For MgSe (rock salt), the strain along [001] under uniaxial stress was sought at which the volume per atom equals 20.35 Å³ to within 0.02 Å³, using VASP 6.6.1 with PBEsol. Runs can be carried out at 0, +1.2, +2.4 and +3.6 % and at no other settings.

The first run, at 0 %, gave 20.21 Å³.

Because stretching a crystal usually gives it more volume, a result that is too low indicates on which side the next setting lies. +1.2 % was therefore run, giving 20.35 Å³.

This is within the tolerance of the target, and the search was ended after two runs.